Reaching a target band gap in KBr (CsCl type) by varying the pressure

To find the pressure at which KBr (CsCl type) has a band gap of 5.4 eV, within 0.1 eV, a series of rSCAN calculations was run in Quantum ESPRESSO. Structural relaxation was carried out in advance with PBEsol, and the values were calculated for those structures. Only the settings 0, 2, 4 and 8 GPa were available for the runs.

The search begins at 0 GPa, with a result of 4.7 eV. The opening run sat at one end of the available settings, and the value it produced was too low. The remaining candidates all lie on one side, so 2 GPa comes next. Its result is 5.0 eV.

A linear estimate from the last two results places the target near 4.7 GPa, so the next run is at 4 GPa, the closest available setting. It yields 5.3 eV. The value is close enough to the target, and the search ends after three runs.